# Finding the pressure that gives RhO2 (rutile) the wanted basal-plane product of resistivity and mean free path

So here's the problem: for RhO2 (rutile), what pressure gives a basal-plane product of resistivity and mean free path of 10.51 ×10⁻¹⁶ Ω m², to within 0.01 ×10⁻¹⁶ Ω m²? We'll work it out with PBEsol calculations in the unnamed code. The set of possible runs is limited to 0, 1.5, 3 and 6 GPa.

At 0 GPa, the first calculation comes out at 10.56 ×10⁻¹⁶ Ω m². So the opening run was at the edge of the range, and it gave too high a value. There is no room to go further out, which means every remaining candidate is on one side. We take 3 GPa next and get 10.48 ×10⁻¹⁶ Ω m². A straight line through the last two results hits the target at roughly 1.9 GPa. The nearest setting to that is 1.5 GPa, which gives 10.51 ×10⁻¹⁶ Ω m². This result is within the tolerance, which ends the search.

Putting it all together, this table shows each run in the sequence we did them.

```
pressure (GPa)	basal-plane product of resistivity and mean free path (×10⁻¹⁶ Ω m²)
0	10.56
3	10.48
1.5	10.51
```